# Search over biaxial strain in the (010) plane for a wanted density of Ti3NbO8 (P2/m)

What biaxial strain in the (010) plane brings the density of Ti3NbO8 (P2/m) to 4.746 g/cm³, within 0.009 g/cm³? This was settled by calculations with vdW-DF-cx, using SIESTA. No runs can be made at settings other than -1, 0, +1 and +2 %.

The search was started at 0 %, where 4.689 g/cm³ was obtained. It is known that stretching a crystal usually lowers its density. With the current value too low, the search was therefore moved to −1 %, where 4.746 g/cm³ was found. With this result the target of 4.746 g/cm³ is reached within the tolerance, and the search was ended after two runs.